The question is which pressure gives PtRu (WC type) a volume per atom of 14.244 Å³, with a tolerance of 0.020 Å³. r2SCAN calculations in GPAW settle it. The available settings are 0, 2, 4, 6 and 8 GPa. No other setting can be run.

First, 0 GPa: the run gives 14.517 Å³. It is known that pressure lowers the volume per atom. Because the current value is too high, the next run used 2 GPa and obtained 14.420 Å³. The last two runs, joined by a straight line, point to about 5.6 GPa. At 6 GPa, the nearest available setting, the result is 14.238 Å³. That result is within the tolerance, and the search stops after three runs.